Our target is a volume per atom of 11.313 Å³ for MgTi4O8 (R-3m), with a tolerance of 0.020 Å³. The setting we vary is the biaxial strain in the (0001) plane, and each run uses PBEsol in VASP 6.6.1. The workflow can run calculations only at -1.6, -0.8, 0, +0.8 and +1.6 %.

At 0 %, the first calculation gives 11.086 Å³.

The next run uses +0.8 %. It was chosen because the value so far is too low and because stretching a crystal usually gives it more volume. The result is 11.198 Å³.

The linear estimate from the last two runs is about +1.62 %, so the next run is at +1.6 %, the nearest available setting. It gives 11.309 Å³.

Since this is close enough to 11.313 Å³, within the tolerance, no further runs are needed. The search took three runs in total.